# Finding the wanted basal-plane phonon-limited resistivity at 300 K among crystals of space group P4/nmm

Among 13 crystals of space group P4/nmm, I look for one with a basal-plane phonon-limited resistivity at 300 K of 12.8 μΩ cm, within 1.0 μΩ cm, calculating one candidate at a time with PBEsol in the unnamed code. Earlier calculations give the Drude plasma energy for each candidate, listed below.

| candidate | Drude plasma energy (eV) |
|---|---|
| PtRu | 7.5 |
| TaRuGe | 4.3 |
| HfNbN | 4.8 |
| ZrTiN | 4.8 |
| NiRu | 7.0 |
| ZrGeSb | 4.4 |
| ZrAu | 4.6 |
| PtRh | 7.6 |
| TaSiSb | 2.6 |
| TiGeSb | 4.0 |
| TiVSi | 3.8 |
| PdRu | 7.2 |
| ScHfSb | 3.5 |

The choice follows a trend from earlier results for crystals of space group P4/nmm: a higher Drude plasma energy mostly comes with a lower basal-plane phonon-limited resistivity at 300 K.

TiGeSb goes first, at 16.1 μΩ cm.

The value is too high. Next is ZrGeSb, with a higher Drude plasma energy of 4.4 eV, and it gives 14.5 μΩ cm.

Too high, so I move to a higher Drude plasma energy. ZrAu has 4.6 eV and comes out at 12.7 μΩ cm.

This meets the target 12.8 μΩ cm within the tolerance, and the search ends with this crystal.